Searching crystals of space group Pmm2 for a target minimum direct gap

We want to find, among 14 crystals of space group Pmm2, one with a minimum direct gap of 1.3 eV, give or take 0.1 eV. Candidates are calculated one after another with HSE03 in VASP. For the structures, we used geometries relaxed with PBE.

We already have the mean atomic mass for all the candidates. It is given in the table below.

| candidate | mean atomic mass (u) |
|---|---|
| LiTi2BiO6 | 40.76 |
| GaInAsP | 72.61 |
| Ti2SnPb3O9 | 65.34 |
| BaSrZr2O6 | 50.34 |
| Mg3CdTe3S | 75.02 |
| Ba2TiSnO6 | 53.72 |
| ZrTi2Pb3O9 | 63.50 |
| SiSn | 73.40 |
| HfWO5 | 63.19 |
| Ga3InAs3P | 72.47 |
| Pb2SeS | 131.36 |
| SiGe | 50.36 |
| HfTi2Pb3O9 | 69.32 |
| ZrTiPb2O6 | 64.95 |

In earlier work on crystals of space group Pmm2, the minimum direct gap has generally been smaller where the mean atomic mass is higher, so we pick candidates with that in mind.

1. For HfTi2Pb3O9, the first candidate, the calculated minimum direct gap is 3.4 eV.
2. The result is too high. Choosing a higher mean atomic mass, we take Pb2SeS, whose mean atomic mass is 131.36 u, and get 0.8 eV.
3. Since the value is too low, a crystal with a lower mean atomic mass comes next. That is Mg3CdTe3S, at 75.02 u, and it yields 2.1 eV.

The search has ended without a match. Going by the results so far and the rule that guided the search, the crystal we are after should have a mean atomic mass between 75.02 u and 131.36 u, but none of the untried candidates falls in that range. The nearest result was for Pb2SeS, at 0.8 eV.